Searching crystals that contain indium for a target elastic constant C33

For 10 crystals that contain indium, an elastic constant C33 of 57.16 GPa is sought, within 6.00 GPa. One candidate at a time is calculated, using MACE-MPA-0+D3(BJ) in MACE. Earlier work provides volume per atom for each candidate, as listed in the following table.

```
candidate     structure  volume per atom (Å³)
Na2InAgO2          I4mm                  16.7
InTl3CdAs4Se        R3m                  29.6
GaInS2             P3m1                  24.2
ScInCdO4            R3m                  13.9
In2CdSnO6         P-3m1                  13.5
Al2GaInP4         P-4m2                  21.5
AlIn2AsP2          P3m1                  24.6
Al4GaInN6          P3m1                  11.4
GaInTeSe          P-6m2                  29.6
Al2GaInS6            R3                  18.4
```

Earlier results for crystals that contain indium show that those with a larger volume per atom mostly have a lower elastic constant C33. This is used to guide the choice. The search begins with Al2GaInS6. It gives 154.49 GPa. This is too high. So a crystal with a larger volume per atom is taken next: GaInS2, with 24.2 Å³. It gives 58.77 GPa. With this crystal, the search is complete after two runs.